### Search over the biaxial strain in the (0001) plane for a specified density in TiSn2Se3S3 (P3m1)

For TiSn2Se3S3 (P3m1), we look for the biaxial strain in the (0001) plane giving a density of 4.984 g/cm³, accepting results within 0.010 g/cm³. The calculations use rev-vdW-DF2 in Quantum ESPRESSO 7.5. The permitted settings are fixed at -2.4, -1.6, -0.8 and 0 %, and no other values can be requested.

We start at 0 %, which gives 4.904 g/cm³. At this point the result is too low. It is known that stretching a crystal usually lowers its density, so the search moves to -0.8 %, obtaining 4.952 g/cm³. A linear estimate from the last two results puts the target at roughly -1.33 %, so the next run is at -1.6 %. It gives 5.003 g/cm³. The search ends without a match. Settings -1.6 % and -0.8 % are adjacent and bracket 4.984 g/cm³, yet both results fall outside the tolerance. Of the two, -1.6 % comes closest with 5.003 g/cm³, and linear interpolation places the target at roughly -1.30 %.